At which pressure does the change in volume per atom of NbWO5 (I4mm) reach -4.593 %, within 0.300 %? We answer this with r2SCAN calculations in the unnamed code. The accessible settings are restricted to 2, 4, 6 and 8 GPa.

The first run, at 2 GPa, gives -1.380 %. An end setting was tried first, and its result exceeded the target. Settings on one side are left, so 6 GPa is run next, yielding -4.050 %.

Continuing beyond the last setting to 8 GPa gives -5.395 %. Settings 6 GPa and 8 GPa are neighbours whose results enclose the target of -4.593 %. Neither is within tolerance, so no setting qualifies. The closest result, -4.050 %, comes from 6 GPa. A linear estimate places the target at about 6.8 GPa.